# Work function of ZrSi (Cmcm) versus thickness of a film with (001) faces: search for a target value

We search for the thickness of a film with (001) faces that brings the work function of ZrSi (Cmcm) to 3.839 eV, within 0.002 eV, using LDA calculations in Quantum ESPRESSO. Structural relaxation preceded these calculations and was done with PBE. The available settings are limited to 5.7, 9.4, 13.2 and 17 Å.

The run at 5.7 Å comes first and gives 4.049 eV.
With the value of the first run too high at the extreme setting, the search can proceed in one direction only. It continues with 9.4 Å, giving 3.845 eV.
The step was too small. Going further, to 17 Å, gives 3.822 eV.
With the target bracketed by 9.4 Å and 17 Å, the run at 13.2 Å gives 3.839 eV.
This satisfies the target within tolerance, and the search ends.